The question is which of 9 crystals of space group P6/mmm that contain lead has a volume per atom of 15.9 Å³, within 0.4 Å³. I calculate the volume per atom with PET-OMat-S in UPET, one candidate at a time. Known values of the mean atomic mass for all candidates:

```
candidate	mean atomic mass (u)
LaNi3Pb2	121.6
FePb	131.5
LaZn3Pb2	124.9
Fe3Ge2Pb	86.7
LaRu3Pb2	142.8
RhPb	155.1
YRu3Pb2	134.4
LaPb2	184.4
LaTiPb4	169.3
```

Earlier results for crystals of space group P6/mmm that contain lead show that those with a higher mean atomic mass mostly have a larger volume per atom. I used this to guide the choice.

Starting with LaNi3Pb2, I obtain a volume per atom of 20.0 Å³.

Above the target, so next comes Fe3Ge2Pb, whose mean atomic mass is lower at 86.7 u. It gives 15.9 Å³.

The result meets the target value 15.9 Å³, so this is the crystal I was looking for.